Question for this entry: which of the 14 crystals of space group P4mm reaches a maximum zone-centre phonon frequency without LO shift of 476.6 cm⁻¹ (within 20.0 cm⁻¹)? Each candidate gets its own PET-OMAD-S calculation in UPET 0.3.1.

Known beforehand for all candidates: the mean atomic mass, as follows.

| candidate | mean atomic mass (u) |
|---|---|
| Hf2Zn3Rh3 | 107.7 |
| ScAl2InN4 | 33.7 |
| TiAlPt2 | 116.3 |
| PbTiO3 | 60.6 |
| BaHfAg2Sb4 | 127.3 |
| TiAlAg2 | 72.6 |
| WTeO6 | 50.9 |
| Cu4SbAs | 75.1 |
| Zn2PbSbP | 98.1 |
| CoSbS3 | 55.4 |
| Hf3TiCN3 | 79.7 |
| BaTiAg2Sb4 | 111.0 |
| BaZrAg2Sb4 | 116.4 |
| Li2PbBiN | 88.8 |

I go by a trend among crystals of space group P4mm: a higher mean atomic mass usually comes with a lower maximum zone-centre phonon frequency without LO shift.

The first candidate is Hf3TiCN3, and its maximum zone-centre phonon frequency without LO shift comes out as 638.5 cm⁻¹. The result is above the target, so I picked Zn2PbSbP, with a higher mean atomic mass of 98.1 u. Result: 223.4 cm⁻¹. The linear estimate from the last two results is a mean atomic mass of about 86.9 u. The closest remaining candidate is Li2PbBiN, at 88.8 u, which gives 570.7 cm⁻¹. The search turns up nothing further. What I have so far, together with the rule behind the search, places the wanted mean atomic mass between 88.8 u and 98.1 u. I have no untried candidate in that range. My closest result remains 570.7 cm⁻¹, for Li2PbBiN.